**Finding the biaxial strain in the (110) plane at which CoN (zinc blende) has a given volume per atom**

We want the volume per atom of CoN (zinc blende) to be 9.225 Å³, within 0.010 Å³. The question is which biaxial strain in the (110) plane gives this. Calculations with PBEsol in GPAW answer it. A calculation is possible at -2, -1, 0, +1 and +2 %, but at no other setting.

Start with 0 %. The calculation returns 9.347 Å³. The value so far is too high. We know that stretching a crystal usually gives it more volume. So the next setting is −1 %, on the side this points to. It gives 9.288 Å³. Fit a straight line to the last two points. The target falls at about −2.1 %. So the next run is at −2 %. It gives 9.229 Å³. The target of 9.225 Å³ is reached within the tolerance. The search ends after three runs.